Finding a chosen maximum zone-centre phonon frequency without LO shift in one of the crystals of space group I4/mcm

The task is to find a crystal with a maximum zone-centre phonon frequency without LO shift of 278 cm⁻¹, within 6 cm⁻¹, among 8 crystals of space group I4/mcm. Calculations run one by one with PBEsol in the unnamed plane-wave code.

Known mean nearest-neighbour distances from earlier calculations, listed by candidate:

```
candidate	mean nearest-neighbour distance (Å)
Al2Cu	2.509
Th2Ge	3.077
CuAg2	2.551
In2Co	2.649
SrB2C2	1.802
RuSn2	2.776
CoMo2	2.465
LuTlTe2	3.071
```

Known trend for crystals of space group I4/mcm: as mean nearest-neighbour distance rises, maximum zone-centre phonon frequency without LO shift mostly falls. The choice of candidates follows this.

Candidate 1 is LuTlTe2. The calculated maximum zone-centre phonon frequency without LO shift is 158 cm⁻¹.

That is too low. Next comes a crystal with a smaller mean nearest-neighbour distance: RuSn2, at 2.776 Å. It gives 235 cm⁻¹.

The two latest results on a straight line point to a mean nearest-neighbour distance near 2.611 Å. Of the remaining crystals, In2Co is closest, with 2.649 Å. It gives 239 cm⁻¹.

The value is too low, so the search moves to a smaller mean nearest-neighbour distance. CuAg2 has 2.551 Å, and its result is 281 cm⁻¹.

This crystal fits. The search is complete after four runs.